# Following the mean nearest-neighbour distance of In7As3P3N (Imm2) as the biaxial strain in the (001) plane changes, up to the target value

For In7As3P3N (Imm2), where does the mean nearest-neighbour distance hit 2.5353 Å, to within 0.0007 Å, as we vary the biaxial strain in the (001) plane? We find out with GFN1-xTB in tblite. Now, runs can be done at -0.75, 0, +0.75 and +1.5 %, but not at any other setting.

Beginning at 0 %, the result is 2.5251 Å. The value so far is too low, and since stretching a crystal usually moves its atoms apart, the next setting to try is +0.75 %, which gives 2.5301 Å. Following a straight line through the last two results lands us near +1.53 %. Running at the closest setting, +1.5 %, we get 2.5350 Å. So we have hit the target of 2.5353 Å within the tolerance, and it took three runs in total.